Sought here is the pressure that gives NaAu2Br2Cl (P3m1) a lattice parameter c of 9.3031 Å within 0.0100 Å. The values come from PBE in Quantum ESPRESSO. Sampling is restricted to 0, 0.5, 1 and 2 GPa, with nothing in between.

Starting at 0 GPa yields 9.5207 Å. The value so far is too high. Since pressure usually shortens the lattice parameters, the next run moves to 0.5 GPa, which gives 9.4793 Å. Since the last step fell short, the next run goes further, to 1 GPa, and gives 9.4235 Å. By a linear estimate, the target lies at about 2.08 GPa. Running at the nearest setting, 2 GPa, yields 9.3028 Å. That meets the target of 9.3031 Å: 2 GPa, with 9.3028 Å, after four runs.